Finding a crystal with a set Fermi velocity among crystals that contain gold

The task is to find, among 12 crystals that contain gold, one whose Fermi velocity is 2.2 ×10⁵ m/s, within 0.4 ×10⁵ m/s. Candidates are calculated one after another with PBE+D3(BJ) in CP2K 2026.2.

Earlier calculations give the following values of mean nearest-neighbour distance for the candidates:

| candidate | structure | mean nearest-neighbour distance (Å) |
|---|---|---|
| In2Au | antifluorite | 2.8529 |
| AgAu2Ge | P-6m2 | 2.6995 |
| CdAu | CsCl type | 2.8878 |
| InAuSb2 | P3m1 | 2.7219 |
| AlAuO2 | P4/mmm | 2.0142 |
| InAu | P4/mmm | 2.9179 |
| GaAuO2 | P4mm | 2.0711 |
| AgAu2Sn | F-43m | 2.9069 |
| AgAu2Sb | P-6m2 | 2.7771 |
| InAu | R-3m | 2.8496 |
| TlAuO2 | R-3m | 2.4080 |
| InAuSb2 | R3m | 2.7260 |

Among crystals that contain gold, a larger mean nearest-neighbour distance has mostly gone with a higher Fermi velocity in earlier results, and this guides which candidate we try.

First up is In2Au, which gives 11.5 ×10⁵ m/s.

The last value is too high. A smaller mean nearest-neighbour distance points to GaAuO2, at 2.0711 Å, which gives 2.2 ×10⁵ m/s.

The result is close enough to 2.2 ×10⁵ m/s, so we have found the crystal we were after.